**Searching among crystals of four elements for a chosen formation energy**

The task is to find, among 11 crystals of four elements, one with a formation energy of -0.598 eV/atom, give or take 0.100 eV/atom. Candidates are calculated one by one with PBE in SIESTA. Here are the candidates alongside their volume per atom, as found in earlier calculations.

```
candidate	structure	volume per atom (Å³)
Li4Mg2SnPb	R-3m	19.40
AlB3P2N2	P3m1	10.38
Cs4CuRhC4	P-3m1	29.30
MgZn4GaOs2	R-3m	14.56
GaInCu2O4	P-3m1	12.98
La2Ga3Ir2Sb3	Cm	23.63
ZrHf2SiO8	P2	12.94
Na2LiAlF6	Fm-3m	11.12
Hf3Ti3Al2Au	Amm2	19.10
K2Be2AsP	P-6m2	21.70
BaInNi2Ge	I4mm	22.00
```

Looking at earlier results for crystals of four elements, a larger volume per atom generally comes with a higher formation energy. This trend, limited to crystals of four elements, shapes the search.

The first candidate is BaInNi2Ge, with a formation energy of -0.305 eV/atom.

Since the value is above the target, a crystal with a smaller volume per atom comes next. Li4Mg2SnPb, whose volume per atom is 19.40 Å³, yields -0.307 eV/atom.

The last result is too high. Going to a smaller volume per atom means MgZn4GaOs2, with 14.56 Å³, and its result is 0.135 eV/atom.

MgZn4GaOs2 goes the wrong way, which shows that the volume per atom alone does not decide the outcome. The search continues. To bring the value down, the next choice has a smaller volume per atom: AlB3P2N2, at 10.38 Å³, giving -0.552 eV/atom.

This crystal is the one the search set out to find.